The search covers 16 crystals of three elements, looking for an effective hole mass of 1.34 mₑ with a tolerance of 0.10 mₑ. Each candidate is calculated separately with r2SCAN in VASP.

The following table collects the minimum direct gap of each candidate from earlier calculations.

| candidate | structure | minimum direct gap (eV) |
|---|---|---|
| Li4MgP2 | R-3m | 1.27 |
| NbBiO4 | Cmc2_1 | 3.14 |
| NaGaSe2 | R-3m | 1.30 |
| Zn5Te4Se | I-4 | 1.75 |
| CaTeO4 | Cmcm | 3.22 |
| MgTiO3 | Cm | 3.05 |
| HfSn3O8 | P2 | 3.11 |
| BaLiH3 | cubic perovskite | 3.18 |
| Ga7As6P | R3m | 1.07 |
| AlIn3As4 | Pm | 0.61 |
| Hf3Ge3N8 | P-6 | 2.04 |
| Ge5Te4S | Cm | 0.81 |
| Al2CO | R-3m | 1.22 |
| Y2Ge2O7 | C2/m | 4.70 |
| B5Sb3As2 | Imm2 | 0.91 |
| YAl3N4 | P-43m | 3.72 |

The choice is guided by earlier results for crystals of three elements: in these, a larger minimum direct gap mostly comes with a larger effective hole mass.

Calculation starts with Ge5Te4S, whose effective hole mass comes out at 0.27 mₑ.

Since the result falls short of the target, the next choice is Hf3Ge3N8, whose minimum direct gap of 2.04 eV is larger. It yields 1.37 mₑ.

This crystal is the one sought, which ends the search after two runs.